Reaching a set band gap in ScZnInO4 (R3m) by adjusting the biaxial strain in the (0001) plane

At which biaxial strain in the (0001) plane does the band gap of ScZnInO4 (R3m) come to 2.164 eV, within 0.005 eV? Calculations with r2SCAN+rVV10 in VASP 6.6.1 answer this. Before these calculations, the crystal structures had been relaxed with PBEsol. The data set covers 0, +1, +2 and +3 % and no intermediate settings.

At +1 %, the starting run gives 2.251 eV. One run cannot show the direction, and this one came out too high. The next run, at +2 %, gives 2.230 eV. The last step went the right way but not far enough, so the next run goes further, to +3 %. It gives 2.165 eV. This is within the tolerance, so the search ends here.

Each run mentioned so far is given below, in order of execution.

```
strain (%),band gap (eV)
1,2.251
2,2.230
3,2.165
```